Which of 12 crystals of space group P4/mmm has a shear modulus of 152 GPa, within 6 GPa? To answer this, the shear modulus was calculated one candidate at a time using PET-OMAD-S in UPET 0.3.1. The following table summarises the mean nearest-neighbour distance of each candidate as known from earlier calculations.

```
candidate     mean nearest-neighbour distance (Å)
Ti2TaNbRu4                                 2.6787
LaSc2S4I                                   2.5876
BaSrBi6                                    3.5197
Cd2Sn2TeSe3                                2.9282
Al5GaN6                                    2.0192
LiZnPt2                                    2.5630
Cs2SnPbBrCl5                               3.0116
KZn4As3                                    2.6332
TaNbRu6                                    2.7210
In2Pt8Bi                                   2.8061
AgPt                                       2.7557
NaLiSc2Te4                                 2.8916
```

Since earlier results for crystals of space group P4/mmm show that a larger mean nearest-neighbour distance generally comes with a lower shear modulus, this was used as a guide in the search.

1. I started with LaSc2S4I, and its shear modulus comes out as 13 GPa.
2. The result is too low, which points to a smaller mean nearest-neighbour distance. The next candidate is therefore Al5GaN6, with a mean nearest-neighbour distance of 2.0192 Å, and it gives 201 GPa.
3. Since the result is too high, I chose a crystal with a larger mean nearest-neighbour distance next, namely LiZnPt2 (2.5630 Å), and it gives 58 GPa.

This brings the search to an end without a result. The computed values and the rule behind the search point to a mean nearest-neighbour distance from 2.0192 Å to 2.5630 Å for the crystal we want, and the list of untried candidates contains nothing in that window. The closest we came was Al5GaN6, at 201 GPa.